Goal: a volume per atom of 23.00 Å³ for In12CuAg2Au (Pmm2), within 0.04 Å³, by adjusting the pressure. Calculations: PBEsol, VASP. The only settings available for runs are 0, 0.5, 1 and 2 GPa.

I began with 0 GPa and got 23.82 Å³. The result so far is too high. Since pressure lowers the volume per atom, I moved to 0.5 GPa, which gives 23.60 Å³. By a straight line through the two latest results the target lies at about 1.86 GPa. At 2 GPa, the closest available, I get 22.99 Å³. The target of 23.00 Å³ is met within the tolerance, and the search stops.